Among 14 films with (110) faces, one with an ionisation energy of 4.84 eV, within 0.09 eV, was sought. Candidates were calculated one after another with WC, using SIESTA. The calculations used structures previously relaxed with PBE.

Below, each candidate is listed with its band gap, taken from earlier calculations.

| candidate | crystal structure | film | band gap (eV) |
|---|---|---|---|
| Ba2ZnMoO6(110) | Fm-3m | 11.6 Å | 1.887 |
| Y2Si2SO6(110) | – | 11 Å, S at the surface | 4.175 |
| Y2Si2O7(110) | – | 11 Å, O at the surface | 4.331 |
| HfReTe2S2(110) | Imm2 | 5.3 Å | 0.460 |
| SnC(110) | zinc blende | 9.0 Å, H-capped | 1.760 |
| CaMgGe(110) | half-Heusler | 9.6 Å | 0.795 |
| Y2Si2SeO6(110) | – | 11 Å, Se at the surface | 3.887 |
| SiGeSn2(110) | Imm2 | 8.3 Å, H-capped | 1.106 |
| HfSnS4(110) | I4_1/a | 8.8 Å | 0.909 |
| SiGe(110) | zinc blende | 9.9 Å, H-capped | 1.104 |
| AlP(110) | zinc blende | 13.6 Å | 0.956 |
| PbSe(110) | rock salt | 13.2 Å | 0.931 |
| HfTiNi2Sn2(110) | Pmn2_1 | 3.8 Å | 0.159 |
| SiSe2(110) | I-42d | 10.6 Å | 1.974 |

The search was guided by a trend seen earlier for films with (110) faces: where the band gap was larger, the ionisation energy was mostly higher as well. The calculation for PbSe(110), the starting candidate, gave 4.61 eV. The result was too low, so a crystal with a larger band gap was taken next: SiGeSn2(110), whose band gap is 1.106 eV. It gave 4.79 eV. The crystal therefore met the requirement, and the search stopped here.